The aim was a density of states near the Fermi level of 0.57 states/eV per atom for ReMoS4 (R3m), to within 0.01 states/eV per atom, by adjusting the pressure. The calculations used rev-vdW-DF2 in Quantum ESPRESSO 7.5. Runs are possible at 0, 1.5, 3 and 6 GPa and at no other settings.

At 0 GPa, the calculation gives 0.67 states/eV per atom. Since the starting point was an extreme setting and the result was too high, the search can only move in one direction. The next candidate is 1.5 GPa, and it yields 0.65 states/eV per atom. Linearly, the target would be reached at about 7.5 GPa. The nearest setting available is 6 GPa, and it yields 0.58 states/eV per atom. The search ends here, with 0.58 states/eV per atom at 6 GPa, after three runs.